The question here is at which biaxial strain in its plane the band gap of Sn2SeS (single layer) reaches 1.08 eV, to within 0.01 eV. We answer it with PBEsol calculations in GPAW. Any answer must be taken from the settings that can actually be run, which are 0, +0.75, +1.5 and +2.25 %.

We start at 0 %, which gives 0.91 eV. The first run used the setting at one end of the range, and its value came out too low. That leaves only the settings on one side, so +1.5 % is tried next. It gives 1.04 eV.

From a straight line through the last two runs, the target should lie near +1.96 %. A run at +2.25 %, the nearest setting on offer, gives 1.08 eV. The result lies within the tolerance, which ends the search after three runs.